We searched for the biaxial strain in the (0001) plane that brought the volume per atom of LiSbTe2 (R-3m) to 26.71 Å³, within 0.07 Å³, using PET-OMAD-S calculations in UPET. The available settings were -3, -2, -1 and 0 %, and no runs were made at other values.

A first run was made at 0 %. It gave 27.31 Å³. The next setting followed from physics: stretching a crystal usually gives it more volume. As the value was too high, we ran -2 %, which gave 26.58 Å³.

Since the target fell between the values at -2 % and 0 %, we chose -1 %, which lies between them, and obtained 26.93 Å³. No setting met the requirement. The neighbouring settings -2 % and -1 % gave results on either side of 26.71 Å³, and both were outside the tolerance. -2 % came closest, at 26.58 Å³, and linear interpolation placed the target at roughly -1.6 %.

Each run described above appears in the table that follows, in the order in which it was carried out.

```
strain (%)  volume per atom (Å³)
0                          27.31
-2                         26.58
-1                         26.93
```